## Screening crystals of space group P-6m2 for a target formation energy

We search 11 crystals of space group P-6m2 for one with a formation energy of -0.54 eV/atom. A deviation of up to 0.04 eV/atom is accepted. Each candidate is calculated in turn with LDA in VASP 6.6.1.

Earlier calculations give the mean nearest-neighbour distance of each candidate. The table lists them.

\begin{tabular}{lr}
\hline
candidate & mean nearest-neighbour distance (Å) \\
\hline
Cr3Ge2 & 2.2992 \\
WSnS4 & 2.4825 \\
Hf4CdSnC2 & 2.4426 \\
Au2PdPt & 2.7699 \\
Au2HgSn & 2.7856 \\
Fe3Ge2 & 2.3180 \\
ScTi6W & 2.8072 \\
MgCuO2 & 1.9894 \\
TiW3N4 & 2.1291 \\
CrMoN2 & 2.0584 \\
W2TeS3 & 2.4740 \\
\hline
\end{tabular}

We use a rule from earlier results for crystals of space group P-6m2. In these crystals, the formation energy mostly rises with the mean nearest-neighbour distance. So a larger mean nearest-neighbour distance points to a higher formation energy. First, ScTi6W is calculated. Its formation energy is 0.10 eV/atom. Since the result is too high, the next candidate has a smaller mean nearest-neighbour distance. It is WSnS4, whose mean nearest-neighbour distance is 2.4825 Å. The calculation gives -0.52 eV/atom. This crystal meets the target within the tolerance. No further candidates are needed.